### Finding the thickness of a hydrogen-capped film with (10-10) faces at which SiGe3 (P6_3mc) reaches a target band gap

We want the thickness of a hydrogen-capped film with (10-10) faces at which SiGe3 (P6_3mc) has a band gap of 0.682 eV. A tolerance of 0.050 eV is allowed. The runs use PBEsol in GPAW. Only 3.4, 6.9, 10.3 and 13.7 Å can be used as settings.

At 3.4 Å, the first run gives 1.613 eV. The first run used the setting at one end of the range, and its value came out too high. Only settings on one side remain, so 6.9 Å is next. It gives 0.959 eV. Not far enough yet. The next run goes on to 10.3 Å. It gives 0.698 eV. Close enough. The search stops after three runs.